**Finding the biaxial strain in its plane that gives FeBr2 (single layer) the wanted mean nearest-neighbour distance**

At which biaxial strain in its plane does the mean nearest-neighbour distance of FeBr2 (single layer) reach 2.5664 Å, within 0.0010 Å? I ran LDA calculations in SIESTA to find out. Calculations were possible at 0, +1, +2 and +3 %, and at no other settings.

At 0 % the result is 2.5516 Å. Stretching a crystal usually moves its atoms apart. Given that the value is too low, +1 % is the sensible next setting, and it gives 2.5590 Å. A straight line through the last two runs reaches the target at about +2.0 %. The nearest available setting is +2 %, which gives 2.5668 Å. This one is inside the tolerance, and the search ends with three runs.

All runs described above are collected in the table below, in run order.

\begin{tabular}{lr}
\hline
strain (\%) & mean nearest-neighbour distance (Å) \\
\hline
0 & 2.5516 \\
1 & 2.5590 \\
2 & 2.5668 \\
\hline
\end{tabular}